# Using the biaxial strain in the (001) plane to bring the minimum direct gap of CsCdF3 (cubic perovskite) to a chosen value

We wanted to find the biaxial strain in the (001) plane at which CsCdF3 (cubic perovskite) had a minimum direct gap of 5.123 eV, give or take 0.010 eV. For that we ran r2SCAN in GPAW 26.7.0. Only the settings -1, 0, +1 and +2 % are admissible for the calculations.

To begin with we ran at 0 %, and the result was 5.358 eV. Since the result was too high and one run said nothing about the direction, the next run went at +1 %. It came out at 5.245 eV. Joining the last two results with a straight line pointed to about +2.1 % for the target. The run at +2 %, the nearest available setting, gave 5.130 eV. That landed within the tolerance, which ended the search.